Among 13 crystals that contain lead, we look for one with a volume per atom of 31.058 Å³, within 0.900 Å³. The volume per atom is calculated for one candidate at a time with rev-vdW-DF2 in Quantum ESPRESSO. We already know the mean atomic mass of all candidates. The table lists it.

```
candidate           mean atomic mass (u)
PbO (wurtzite)                     111.6
Nb4Ge3Pb4C5 (P3m1)                  92.4
Pb3Te2Se (P-3m1)                   159.3
TaPbC2 (P3m1)                      103.0
PbSnS2 (Pmc2_1)                     97.5
SnPbCl4 (P2/m)                      78.0
PbSe (zinc blende)                 143.1
SnPbBr4 (P2/m)                     107.6
SrPbF4 (P4/nmm)                     61.8
HgPbS2 (R3m)                       118.0
ZnPbS2 (P-6m2)                      84.2
PbF2 (Pnma)                         81.7
SnPbI4 (C2/m)                      138.9
```

Previous results for crystals that contain lead point to a pattern. Those with a higher mean atomic mass tend to have a larger volume per atom, and this pattern steers the search. First in line is Pb3Te2Se, with a result of 32.825 Å³. The last result lies above the target, which calls for a lower mean atomic mass. The candidate PbSe, at 143.1 u, yields 40.034 Å³. With PbSe, the value went the wrong way despite the rule of thumb. Clearly the mean atomic mass is not the only factor, and the search continues. To bring the value down toward the target, we take PbO, with a lower mean atomic mass of 111.6 u. Its result is 21.735 Å³. Following a straight line through the latest pair of results gives a mean atomic mass of about 127.6 u. At 118.0 u, HgPbS2 is the closest candidate left, and it gives 30.615 Å³. This result is within the tolerance, and so this crystal is the answer to the search.